## Finding a crystal with a set work function among films with (0001) faces

The question was which of 11 films with (0001) faces has a work function of 4.0 eV, within 0.1 eV. We calculated the work function for one candidate at a time with PBE in CP2K 2026.2. From earlier calculations we had the following values of mean nearest-neighbour distance for the candidates.

```
candidate        crystal structure                               film  mean nearest-neighbour distance (Å)
WSi2(0001)                  P6_422                              4.4 Å                                2.543
TaSiAs(0001)                     –             9 Å, As at the surface                                2.602
Cu3Sn(0001)                      –             8 Å, Sn at the surface                                2.654
Te5Se2(0001)                     –            14 Å, Se at the surface                                2.695
Sc3Cd(0001)               P6_3/mmc                             10.4 Å                                3.124
Ta5Al4Ge6(0001)                  –            11 Å, Al at the surface                                2.660
LiAg2(0001)                  P-3m1                             20.4 Å                                2.764
Ge3Br(0001)                      –  10 Å, H-capped, Br at the surface                                2.412
Ca2La(0001)                      –             9 Å, Ca at the surface                                3.787
Ru(0001)                       hcp                              8.6 Å                                2.606
NiSi2(0001)              CdI2 type                             10.6 Å                                2.399
```

For films with (0001) faces, earlier results indicated that the work function is mostly smaller where the mean nearest-neighbour distance is larger. The choice was guided by this. We started with NiSi2(0001), which gave 5.5 eV. The value was above the target. We moved to a larger mean nearest-neighbour distance and took Sc3Cd(0001) (3.124 Å), which gave 3.7 eV. Since the result was too low, we chose LiAg2(0001), with a smaller mean nearest-neighbour distance (2.764 Å). Its result was 4.0 eV. The target was met by LiAg2(0001) at 4.0 eV.